**Selecting one of the films that contain gallium by its minimum direct gap**

We search 9 films that contain gallium for a minimum direct gap of 0.71 eV within 0.05 eV. The minimum direct gap of each candidate is calculated separately with PBEsol in VASP 6.6.1.

Earlier calculations provide the mean nearest-neighbour distance for every candidate. The following table collects these values.

\begin{tabular}{lrrr}
\hline
candidate & crystal structure & film & mean nearest-neighbour distance (Å) \\
\hline
GaInAsN(11-20) & P3m1 & 3.7 Å & 2.03 \\
AlGaIn3P5(010) & Imm2 & 4.0 Å & 2.38 \\
Ga2AsP(001) & C2/m & 6.7 Å & 2.34 \\
Ga2In3Sb5(100) & C2 & 15.1 Å & 2.76 \\
AlGaInN3(010) & Cm & 9.8 Å & 1.91 \\
Al2GaInN4(11-20) & P3m1 & 8.1 Å & 1.89 \\
AlGa4AsP4(11-20) & R3m & 7.8 Å & 2.34 \\
Ga3In2Sb5(100) & Imm2 & 4.4 Å & 2.65 \\
GaB2N3(100) & Imm2 & 6.8 Å & 1.58 \\
\hline
\end{tabular}

We rely on a trend found in earlier results for films that contain gallium. A larger mean nearest-neighbour distance there mostly comes with a smaller minimum direct gap. This trend informs which candidate to try.

The search starts with AlGaIn3P5(010), which gives 1.59 eV.

Too high a result calls for a larger mean nearest-neighbour distance. The candidate Ga2In3Sb5(100), at 2.76 Å, gives 0.70 eV.

This crystal meets the target within the tolerance. The search is complete.